### Crystals of space group P3m1: screening by band gap

Goal: find, among 11 crystals of space group P3m1, a crystal whose band gap is 3.9 eV within 0.1 eV. Calculations use M06-2X in VASP, one candidate at a time. Structures were relaxed beforehand with r2SCAN. Candidates and their known mean atomic mass:

```
candidate	mean atomic mass (u)
Hg3Se2S	132.0
Al5GaN6	24.1
AlGaInP3	50.7
AlGaTlP3	65.7
AlGaBP3	33.4
Al5GaP6	32.5
Cd3Se2S	87.9
Al5GaSb6	77.9
Al5GaAs6	54.5
Zn3Se2S	64.4
AlB2N3	15.1
```

Within crystals of space group P3m1, earlier results mostly pair a higher mean atomic mass with a smaller band gap. The selection follows this.

The search starts with Al5GaP6, whose band gap comes out at 4.3 eV. The result lies above the target, so the search moves to a higher mean atomic mass. AlGaBP3, at 33.4 u, gives 3.9 eV. Close enough to 3.9 eV. This crystal is the one, found after two runs.